**Screening films with (110) faces that contain indium by surface energy**

This entry searches 14 films with (110) faces that contain indium for one with a surface energy of 0.51 J/m², allowing 0.05 J/m². I calculate candidates in turn with MACE-MPA-0, using MACE.

The following table shows the mean nearest-neighbour distance of the candidates, as obtained in earlier calculations.

```
candidate       crystal structure    film  mean nearest-neighbour distance (Å)
Sc2GaInN4(110)             P4/mmm  11.2 Å                                 2.16
CuInS2(110)                 I-42d   9.9 Å                                 2.33
LiInSe2(110)                I-42d   6.3 Å                                 2.53
Sc3In2N5(110)                C2/m   9.1 Å                                 2.13
InN(110)                rock salt   9.8 Å                                 2.29
GaInN2(110)                 I-42d   5.1 Å                                 1.95
InSn(110)                  P4/mmm  11.7 Å                                 3.27
InAlN2(110)                 I-42d   8.2 Å                                 1.93
MgIn(110)                  P4/mmm  13.9 Å                                 3.17
InPd(110)               CsCl type   9.2 Å                                 2.80
InFeCo2(110)              Heusler   8.3 Å                                 2.49
InBi(110)             zinc blende   7.1 Å                                 2.93
ScAl2InN4(110)               Imma   6.5 Å                                 2.07
LiInAgPd(110)               F-43m   9.0 Å                                 2.77
```

The choice is guided by earlier results for films with (110) faces that contain indium. In these, crystals with a larger mean nearest-neighbour distance mostly have a lower surface energy.

Starting with InSn(110), the surface energy is 0.34 J/m².

The result is below the target. I turn to a crystal with a smaller mean nearest-neighbour distance, MgIn(110) (3.17 Å), which gives 0.51 J/m².

This is the crystal that was looked for, so the search ends here.